Finding the biaxial strain in the (001) plane that gives Sc2GaIn3N6 (Cm) the wanted strain normal to the plane

Goal: find the biaxial strain in the (001) plane at which Sc2GaIn3N6 (Cm) has a strain normal to the plane of 1.069 %, give or take 0.200 %. Method: PET-MAD-S 1.6 in UPET 0.3.1. Calculations were possible at -2.4, -1.2, +1.2 and +2.4 %, and at no other settings.

The first calculation, at +1.2 %, gives -0.911 %. The value so far is too low. Since a crystal that is stretched in a plane usually gets thinner across it, the next run goes to -2.4 %, which gives 3.216 %. A linear estimate gives about -0.5 %. The closest available setting is -1.2 %, with 1.038 %. Close enough to the target of 1.069 %. Done after three runs.

A summary of each run follows, listed in the order it was done.

```json
[
  {"strain (%)": 1.2, "normal strain (%)": -0.911},
  {"strain (%)": -2.4, "normal strain (%)": 3.216},
  {"strain (%)": -1.2, "normal strain (%)": 1.038}
]
```